There are 11 crystals that contain antimony. We need one with an effective hole mass of 0.15 mₑ within 0.03 mₑ. Each candidate is run separately with r2SCAN+D4 in VASP 6.6.1. The crystal structures were relaxed beforehand with r2SCAN+D3(BJ).

Earlier calculations give the band gap of each candidate:

| candidate | structure | band gap (eV) |
|---|---|---|
| BiSbTe3 | P2/m | 0.47 |
| Sb2O3 | Fd-3m | 3.40 |
| Bi3SbTe6 | Cm | 0.58 |
| InSbS | C2/m | 1.12 |
| Bi5SbTe9 | Cm | 0.66 |
| BiSb3Te5Se | Cm | 0.32 |
| Bi3SbTe4S2 | Cm | 0.55 |
| Bi5SbTe8S | Cm | 0.77 |
| Bi5SbS9 | Cm | 0.92 |
| Sb2TeSeS | R3m | 0.75 |
| BiSbTeSe2 | R3m | 0.77 |

Earlier results on crystals that contain antimony are used here. In that group, the effective hole mass is mostly larger where the band gap is larger. We start with BiSb3Te5Se. Result: 0.11 mₑ. The value falls short. A crystal with a larger band gap should help. BiSbTe3, at 0.47 eV, gives 0.13 mₑ. This crystal fits the target 0.15 mₑ. The search ends here, after two runs.